### Selection of a crystal of prescribed formation energy from crystals of space group C2/m

Sequential r2SCAN calculations in VASP 6.6.1 are used to identify, among 11 crystals of space group C2/m, a crystal with a formation energy of -1.49 eV/atom within 0.04 eV/atom.

The mean nearest-neighbour distance of the candidates, known from previous calculations, is listed below.

| candidate | mean nearest-neighbour distance (Å) |
|---|---|
| TaNb2C3 | 2.23 |
| HfSi3S8 | 2.29 |
| ZrNb4N5 | 2.19 |
| NbVSi4 | 2.58 |
| Mg2ZnCdSe2S2 | 2.61 |
| Sc5Al3N8 | 2.14 |
| TiTa5C6 | 2.21 |
| Cd5Te3Se2 | 2.87 |
| IrTe2 | 2.64 |
| Al3Cu3Ru4 | 2.51 |
| Y3In4N7 | 2.35 |

Previous results for crystals of space group C2/m establish a tendency for the formation energy to be higher where the mean nearest-neighbour distance is larger. The search makes use of this. For NbVSi4, the first candidate, the calculated formation energy is -0.38 eV/atom. This is above the target, so the next candidate has a smaller mean nearest-neighbour distance: Sc5Al3N8, with a mean nearest-neighbour distance of 2.14 Å. It gives -1.84 eV/atom. Linear estimate: mean nearest-neighbour distance of about 2.25 Å. Among the remaining candidates, TaNb2C3 (2.23 Å) is nearest and yields -0.60 eV/atom. The last two points, taken as linear, give a mean nearest-neighbour distance of about 2.17 Å for the target. The nearest remaining candidate, ZrNb4N5 with 2.19 Å, gives -1.34 eV/atom. Over four runs, the search yields no match. A mean nearest-neighbour distance between 2.14 Å and 2.19 Å is indicated for the sought crystal by the data obtained and by the search rule. Among the untried candidates, none lies within these bounds. ZrNb4N5 gives the closest result, -1.34 eV/atom.